Finding the pressure at which CaCO3 (R-3c) has the desired mean nearest-neighbour distance

Calculations with r2SCAN, run in VASP, are used to find the pressure that gives CaCO3 (R-3c) a mean nearest-neighbour distance of 1.487 Å within 0.001 Å. Only the settings 0, 2.5, 5 and 7.5 GPa are available for runs.

The search begins at 0 GPa, with a result of 1.506 Å. It is known that pressure usually brings the atoms closer together. With the current value too high, this points to 2.5 GPa as the next setting, which gives 1.499 Å. Drawing a straight line through the last two results places the target at about 6.8 GPa. The run is made at 7.5 GPa, the nearest setting, and gives 1.487 Å. This value meets the tolerance, and no further runs are needed.